It was to be determined at which thickness of a film with (001) faces the work function of TiTa2C3 (Immm) comes to 3.87 eV within 0.01 eV. Calculations were performed with SIESTA at the PBEsol level. Prior to these calculations, the structures were relaxed with PBE. For this search, computations are limited to the settings 4.7, 9.4, 14.1 and 18.8 Å.

A first calculation was made at 14.1 Å, yielding 3.84 eV. With the value below the target and only one run available, a second point was required. At 9.4 Å, 3.87 eV was obtained. This lies within the tolerance, and the search is ended.